The question is which of 14 crystals that contain nickel has a net spin moment per atom of 0.559 μB, within 0.070 μB. I calculated the net spin moment per atom with optB88-vdW in SIESTA 5.4.2, one candidate at a time. The crystal structures were relaxed beforehand with a different method, PBE. Earlier calculations give the following density of states near the Fermi level for the candidates:

```json
[
  {"candidate": "FeNi4", "structure": "C2/m", "DOS within 0.2 eV of the Fermi level (states/eV per atom)": 1.3},
  {"candidate": "FeNi3", "structure": "Cu3Au type", "DOS within 0.2 eV of the Fermi level (states/eV per atom)": 0.7},
  {"candidate": "Fe2Ni5Ir", "structure": "I4/mmm", "DOS within 0.2 eV of the Fermi level (states/eV per atom)": 0.9},
  {"candidate": "Ni3Ir", "structure": "R-3m", "DOS within 0.2 eV of the Fermi level (states/eV per atom)": 1.8},
  {"candidate": "MnFe3Ni3Pd", "structure": "P4mm", "DOS within 0.2 eV of the Fermi level (states/eV per atom)": 0.8},
  {"candidate": "MnFeNi2", "structure": "Pmmm", "DOS within 0.2 eV of the Fermi level (states/eV per atom)": 0.9},
  {"candidate": "MnNiAs2", "structure": "P-3m1", "DOS within 0.2 eV of the Fermi level (states/eV per atom)": 0.6},
  {"candidate": "Mn2Ni2N", "structure": "Cmmm", "DOS within 0.2 eV of the Fermi level (states/eV per atom)": 0.7},
  {"candidate": "NiAu", "structure": "R-3m", "DOS within 0.2 eV of the Fermi level (states/eV per atom)": 1.3},
  {"candidate": "Fe3CoNiPd", "structure": "P4mm", "DOS within 0.2 eV of the Fermi level (states/eV per atom)": 1.1},
  {"candidate": "Mn3CoNiPd", "structure": "P4mm", "DOS within 0.2 eV of the Fermi level (states/eV per atom)": 0.5},
  {"candidate": "Fe7Ni", "structure": "Cmmm", "DOS within 0.2 eV of the Fermi level (states/eV per atom)": 1.0},
  {"candidate": "Co3Ni4Cu", "structure": "P2/m", "DOS within 0.2 eV of the Fermi level (states/eV per atom)": 1.3},
  {"candidate": "NiRu", "structure": "Cmmm", "DOS within 0.2 eV of the Fermi level (states/eV per atom)": 1.8}
]
```

What helps here is that, in earlier results for crystals that contain nickel, a higher density of states near the Fermi level has mostly come with a smaller net spin moment per atom. So the density of states near the Fermi level can guide which one to check.

MnFe3Ni3Pd comes first, at 1.760 μB. That's above the target. Next is FeNi4, whose density of states near the Fermi level is higher at 1.3 states/eV per atom, and it gives 1.016 μB. Too high. Moving to a higher density of states near the Fermi level, the next candidate is Ni3Ir (1.8 states/eV per atom), which gives 0.556 μB. This one meets the target of 0.559 μB, so the search ends here after three runs.